### Searching crystals that contain aluminium for a given minimum direct gap

One of 15 crystals that contain aluminium is to be found whose minimum direct gap is 3.00 eV, to within 0.20 eV. optB88-vdW calculations in CP2K treat one candidate at a time. Before these calculations, each structure was relaxed with PBE.

The table lists the known mean atomic mass of each candidate.

| candidate | mean atomic mass (u) |
|---|---|
| Sc5Al3N8 (Pm) | 26.1 |
| Al2GaInO6 (R3) | 33.5 |
| AlGa4As5 (R3m) | 68.0 |
| Sc4AlInN6 (Pmmn) | 33.8 |
| LuMgAlC2 (P-4m2) | 50.1 |
| Al4GaBN6 (P3m1) | 22.7 |
| Sc5Al3N8 (P2/m) | 26.1 |
| Al2O3 (Pna2_1) | 20.4 |
| LaLuAl2O6 (R3) | 46.4 |
| AlInO3 (Imma) | 38.0 |
| AlB4Sb5 (Imm2) | 67.9 |
| ScAl4BN6 (P3m1) | 20.6 |
| LuAlCdC2 (P-4m2) | 67.7 |
| AlGaIn2N4 (Pmm2) | 47.8 |
| YSc4Al2N7 (R3m) | 30.1 |

Since earlier results for crystals that contain aluminium mostly pair a higher mean atomic mass with a smaller minimum direct gap, the search is guided by the mean atomic mass.

First candidate: Sc4AlInN6, with 0.98 eV.

The result is below the target. A lower mean atomic mass is needed, so Al2O3 (20.4 u) comes next and gives 4.92 eV.

Since the value is too high, the next candidate has a higher mean atomic mass: Al2GaInO6, with 33.5 u. Result: 2.92 eV.

This is the crystal sought, and the search stops here after three runs.